# Matching a required formation energy within a set of crystals of space group R-3m

Among 12 crystals of space group R-3m, a crystal with a formation energy of −1.96 eV/atom, within 0.07 eV/atom, was sought. Candidates were calculated one after another using PBE+D3(BJ) in CP2K.

Values of mean nearest-neighbour distance for each candidate, taken from earlier calculations, were as follows.

```
candidate	mean nearest-neighbour distance (Å)
Bi2Te3	3.117
K5CuSb2	3.146
Ca2Hg3Si	3.050
KBiO2	2.538
K2Sn2O3	2.337
Sb2Te3	3.052
Sr2IN	2.846
AgSbS2	2.741
RbIF2	2.317
P5I2	2.564
MgSiN2	1.984
CsIF2	2.365
```

For crystals of space group R-3m, earlier results indicated that formation energy mostly rose with mean nearest-neighbour distance, with a larger mean nearest-neighbour distance giving a higher formation energy. Candidates were chosen accordingly.

The first calculation, for Ca2Hg3Si, gave −0.29 eV/atom.

Since the last result exceeded the target, RbIF2 was tried next, as its mean nearest-neighbour distance of 2.317 Å was smaller. It gave −1.94 eV/atom.

With a result within the tolerance around the target of −1.96 eV/atom, this crystal was taken as the match after two runs.